## Finding the strain along [001] under uniaxial stress that gives Si7SnC8 (Cm) a chosen minimum direct gap

Our goal: tune the strain along [001] under uniaxial stress until the minimum direct gap of Si7SnC8 (Cm) comes to 1.64 eV, to within 0.01 eV. Each run is a PBE calculation done in VASP. The list of possible settings is short: -4.5, -3, -1.5 and 0 %. Nothing outside that list can be run.

Starting at 0 %, we get 1.66 eV. Since the first run sat at one end of the range and its value was already too high, there is only one direction left to go. So we move to −1.5 %, which gives 1.60 eV. So the search ends without a setting that works. The results for −1.5 % and 0 % sit on either side of 1.64 eV, and each is outside the tolerance. Of the two, 0 % comes closest, with 1.66 eV. Drawing a straight line between them, we would reach the target at roughly −0.5 %.